## Screening films with (111) faces for a target surface energy

Goal: among 14 films with (111) faces, find one with a surface energy of 1.422 J/m² within 0.070 J/m². The surface energy is computed with PBE in GPAW 26.7.0 for one candidate after another. I collected the mean nearest-neighbour distance of the candidates from earlier calculations in the following table.

\begin{tabular}{lrrr}
\hline
candidate & crystal structure & film & mean nearest-neighbour distance (Å) \\
\hline
Ti2Ni(111) & antifluorite & 13.5 Å & 2.5172 \\
Ir2P(111) & antifluorite & 16.1 Å & 2.4030 \\
Mg2Sn(111) & antifluorite & 3.9 Å & 2.8851 \\
Rb2Se(111) & antifluorite & 9.2 Å & 3.5079 \\
LuGa3(111) & Cu3Au type & 7.3 Å & 2.8982 \\
NbZn3(111) & Cu3Au type & 6.8 Å & 2.7137 \\
Pd(111) & fcc & 6.8 Å & 2.7864 \\
In(111) & fcc & 8.3 Å & 3.3396 \\
CdAu3(111) & Cu3Au type & 4.9 Å & 2.9577 \\
Ni(111) & fcc & 4.1 Å & 2.4440 \\
MnNi3(111) & Cu3Au type & 6.2 Å & 2.4943 \\
PbF2(111) & fluorite & 3.5 Å & 2.5797 \\
W(111) & bcc & 6.4 Å & 2.6414 \\
ZnPt3(111) & Cu3Au type & 9.1 Å & 2.7365 \\
\hline
\end{tabular}

Earlier results for films with (111) faces show that those with a larger mean nearest-neighbour distance mostly have a lower surface energy. This relation guides the choice among the candidates.

First run: W(111), giving 3.696 J/m². Since the result is above the target, I picked a crystal with a larger mean nearest-neighbour distance: In(111), at 3.3396 Å. It gives 0.306 J/m². Since the result is below the target, I picked a crystal with a smaller mean nearest-neighbour distance: CdAu3(111), at 2.9577 Å. It gives 0.605 J/m². That is too low, so the next candidate should have a smaller mean nearest-neighbour distance. I chose ZnPt3(111), whose mean nearest-neighbour distance is 2.7365 Å. It gives 1.384 J/m². That matches the target of 1.422 J/m², and the search ends after four runs.